# Which of the crystals that contain lithium has the wanted elastic constant C11

The question was which of these 12 crystals that contain lithium has an elastic constant C11 of 343 GPa, give or take 8 GPa. I ran the candidates one by one with PBEsol in Quantum ESPRESSO 7.5.

The table lists the volume per atom of every candidate. These values come from earlier calculations.

| candidate | structure | volume per atom (Å³) |
|---|---|---|
| LiCu2Si | Heusler | 11.4 |
| NaLiS | P4/nmm | 17.2 |
| LiGaC | half-Heusler | 10.0 |
| Li4NCl | R-3m | 12.3 |
| LiCl | rock salt | 16.2 |
| CsLiTe | P4/nmm | 33.8 |
| LiMgP | half-Heusler | 17.7 |
| LiGa | Fd-3m | 14.5 |
| Li2MoO4 | spinel | 10.5 |
| LiMgAs | half-Heusler | 19.4 |
| LiBeSb | P4/nmm | 17.5 |
| LiMgN | half-Heusler | 10.2 |

For crystals that contain lithium, earlier results show a clear trend. A larger volume per atom usually means a lower elastic constant C11. So I picked candidates with that in mind.

The first run was for LiMgP. It gave an elastic constant C11 of 113 GPa. That falls short. A crystal with a smaller volume per atom should help, so I ran LiGaC, whose volume per atom is 10.0 Å³. It gave 340 GPa. This one fits, so I stopped here.